Using revPBE in VASP 6.6.1, we search for the strain along [100] under uniaxial stress that gives TiTa (Cmmm) a Fermi velocity of 3.51 ×10⁵ m/s, within 0.01 ×10⁵ m/s. The settings available for the runs were -2.4, -1.6, -0.8 and 0 %, and no others.

Our first run is at 0 %, and it comes out at 3.43 ×10⁵ m/s. Our first run used the outermost setting there is, and the value it gave is too low. That leaves just one side to explore, so we move on to -0.8 %, which yields 3.46 ×10⁵ m/s.

From the last two runs, a linear estimate gives about -2.13 %. We take the nearest available setting, -2.4 %, and obtain 3.54 ×10⁵ m/s. Drawing a straight line through the last two results, we expect the target at about -1.80 %. The nearest setting we can use is -1.6 %. It gives 3.50 ×10⁵ m/s. With this result inside the tolerance, we can stop the search.